At what biaxial strain in the (0001) plane does the strain normal to the plane of MoS2 (P6_3/mmc) reach 0.883 %, within 0.090 %? Calculations with LDA in VASP 6.6.1 answer this question. The available runs are limited to -2, -1, +1 and +2 %.

At -1 %, the calculation yields 0.438 %. At this stage the value is too low. Because a crystal that is stretched in a plane usually gets thinner across it, the search moves to -2 %. The result is 0.879 %. This meets the target of 0.883 % within the tolerance. The search stops after two runs.